The target was a density of 8.719 g/cm³, within 0.020 g/cm³, for HfPtSe4 (P2/m), to be reached by choosing the biaxial strain in the (100) plane. The calculations were done with PBE+D3(BJ) in VASP 6.6.1. Only -2, -1, 0, +1 and +2 % were available as settings for the runs.

The search began at 0 %, which gave 8.518 g/cm³. At this point the result was too low. It is known that stretching a crystal usually lowers its density, so the search moved to −1 %. This gave 8.615 g/cm³. A linear estimate from the last two runs put the target at about −2.1 %, so the next run was at −2 %, the closest setting available. It gave 8.716 g/cm³. The result matched the target of 8.719 g/cm³ within the tolerance, and no further runs were made.